# Finding the pressure that gives VGaPb2O6 (P4/mmm) the wanted lattice parameter c

Goal: a lattice parameter c of 7.79 Å for VGaPb2O6 (P4/mmm), within 0.01 Å, by tuning the pressure. Calculations: PBEsol in CP2K 2026.2. My runs have to be done at one of 0, 4, 8 and 12 GPa.

Starting at 12 GPa, I get 7.67 Å. The current value is too low, and pressure usually shortens the lattice parameters. That points me to 8 GPa, which came out at 7.73 Å. The linear estimate from the last two runs is about 4.0 GPa. I used 4 GPa, the closest setting, and got 7.79 Å. That matches 7.79 Å within tolerance. Done.